Crystals of space group R-3m that contain bromine: a search by density

Among 9 crystals of space group R-3m that contain bromine, which one has a density of 2.92 g/cm³, within 0.10 g/cm³? I find out with PBE calculations in the unnamed plane-wave code, one crystal at a time. Below is the mean atomic mass of all candidates, known before the search.

```
candidate,mean atomic mass (u)
Ag2BrCl,82.8
RbBr3,81.3
In2TeBr4,96.7
Sb2Br3,96.6
Re2Br,150.8
Si2Br,45.4
Cd3Br2,99.4
Cu2BrCl,60.6
Rb2BrCl,71.6
```

In earlier results for crystals of space group R-3m that contain bromine, the mean atomic mass and the density mostly rise together: a higher mean atomic mass usually means a higher density. I let this guide the search.

The first candidate is Cd3Br2, and its density comes out as 5.28 g/cm³.

The result is above the target. I therefore choose Rb2BrCl, with a lower mean atomic mass of 71.6 u, and get 2.95 g/cm³.

It matches the target of 2.92 g/cm³ within the tolerance, so this is the crystal I was looking for.